### Ni (fcc): density as controlled by biaxial strain in the (111) plane

Target: a density of 9.60 g/cm³ ± 0.01 g/cm³ for Ni (fcc). The setting varied is biaxial strain in the (111) plane, and each run is a PBEsol calculation in VASP. The available settings are limited to -1.5, -1, -0.5 and 0 %.

A first calculation at 0 % returns 9.40 g/cm³.
It is known that stretching a crystal usually lowers its density. As the value at this point was too low, -0.5 % was chosen next and returned 9.47 g/cm³.
On a straight-line estimate the target falls at about -1.43 %, so the next run is at the nearest setting, -1.5 %. It gives 9.60 g/cm³.
This is within the tolerance of the target, so the search ends here.